### Adjustment of the strain along [0001] under uniaxial stress for a chosen volume per atom of ScInN2 (R-3m)

This section determines the strain along [0001] under uniaxial stress at which ScInN2 (R-3m) has a volume per atom of 11.95 Å³, to within 0.02 Å³, using PBEsol calculations in SIESTA. I could run the calculations only at the following settings: -1.5, 0, +1.5 and +3 %.

My first calculation was made at +1.5 % and gave 12.10 Å³. It is known that stretching a crystal usually gives it more volume. Because the current value was too high, this pointed to -1.5 % as the next setting, and the run there gave 11.89 Å³. From a straight line through the previous two runs, I estimated about -0.6 %. The nearest setting available was 0 %, where the value came out as 11.99 Å³. This search found no suitable setting. For the neighbouring settings -1.5 % and 0 %, the results lie on either side of 11.95 Å³, each outside the tolerance. I take 0 %, at 11.99 Å³, as the closest, and linear interpolation suggests about -0.6 %.

For reference, every run mentioned in this article appears in the table below, in the sequence in which it was made.

| strain (%) | volume per atom (Å³) |
|---|---|
| 1.5 | 12.10 |
| -1.5 | 11.89 |
| 0 | 11.99 |